### Tuning the minimum direct gap of CeO2 (fluorite) by biaxial strain in the (111) plane

We look for the biaxial strain in the (111) plane at which the minimum direct gap of CeO2 (fluorite) reaches 4.723 eV, within 0.004 eV, using r2SCAN0 in VASP 6.6.1. All crystal structures used here come from an earlier relaxation with PBEsol. Any run has to use one of -2, -1, 0, +1 and +2 %.

The first run, at -1 %, gives 4.808 eV. That is too high, and one run does not show which way to go, so a second run follows at +1 %. It gives 4.725 eV. The target of 4.723 eV is thus met within the tolerance after two runs.